# Search over biaxial strain in the (001) plane for a given volume per atom of Ag8SnSe6 (Pmn2_1)

The question addressed here is which biaxial strain in the (001) plane gives Ag8SnSe6 (Pmn2_1) a volume per atom of 24.42 Å³, to within 0.03 Å³. Runs are carried out with PBE in CP2K. The available runs are restricted to -1.5, 0, +1.5 and +3 %.

The search begins at -1.5 %, where the value is 23.96 Å³. It is known that stretching a crystal usually gives it more volume. With the present value too low, the search therefore moves to 0 %, which returns 24.18 Å³. Fitting a straight line to the last two results puts the target at roughly +1.6 %. The closest setting that can be used is +1.5 %, and it gives 24.41 Å³. The result is within tolerance, which concludes the search.